Which strain along [100] under uniaxial stress gives Si4GeSnN8 (P1) a uniaxial stress of -9.663 GPa? A result within 0.900 GPa counts as a hit. Runs are made with PBEsol in VASP. The runs are limited to -2.4, -1.2, +1.2 and +2.4 %.

The first setting tried is +1.2 %. It yields 4.447 GPa.

So far the result is too high. Since more stretching needs more tensile stress, we move to -2.4 %. The result is -9.362 GPa.

This value is close enough to the target. No further runs are needed.